We have 11 crystals that contain aluminium to choose from. We want one with a longitudinal speed of sound of 7.59 km/s, give or take 0.20 km/s. Each candidate is calculated in turn with r2SCAN in the unnamed plane-wave code. For each candidate we already know the mean atomic mass. The table lists it.

| candidate | structure | mean atomic mass (u) |
|---|---|---|
| Al5RhMo2 | P4/mmm | 53.7 |
| LaAlGe | I4_1md | 79.5 |
| LuAl3 | Cu3Au type | 64.0 |
| Al4GaInN6 | Cm | 31.4 |
| AlNi2AgTe4 | I-42m | 95.3 |
| V2ZnAl5 | Cmmm | 37.8 |
| Al2In2Sb3As | Amm2 | 90.5 |
| Al3InN4 | P-43m | 31.5 |
| GaAlSb2 | P3m1 | 85.1 |
| Zr2HfAlN | Cmcm | 80.4 |
| Al2Ga3InN6 | P31m | 38.5 |

Earlier results for crystals that contain aluminium show that those with a higher mean atomic mass mostly have a lower longitudinal speed of sound. We use this to guide the choice.

We begin with V2ZnAl5 and get 7.87 km/s.

The result is too high. We move to a higher mean atomic mass and take Al2Ga3InN6 (38.5 u). It gives 7.80 km/s.

Too high. The next candidate should have a higher mean atomic mass. We choose Al5RhMo2, whose mean atomic mass is 53.7 u, and get 6.58 km/s.

So far the results point to a window. The wanted crystal should have its mean atomic mass between 38.5 u and 53.7 u. That follows from the data and from the rule we searched by. But no untried candidate sits in that window, so the search closes empty. Closest so far: Al2Ga3InN6, with 7.80 km/s.